The aim was to find the pressure at which the mean nearest-neighbour distance of NaBr (rock salt) reached 2.831 Å within 0.007 Å. This was determined from r2SCAN calculations in VASP 6.6.1. The grid of settings comprised 0, 1.5, 3 and 4.5 GPa only.

The first run, at 1.5 GPa, gave 2.909 Å. Because pressure usually brings the atoms closer together, and the result up to that point was too high, 3 GPa was chosen next. It gave 2.864 Å.

The straight line through the previous two runs crossed the target at about 4.1 GPa. At 4.5 GPa, the setting nearest to this, the value was 2.829 Å. The value was within the tolerance, and the search was complete after three runs.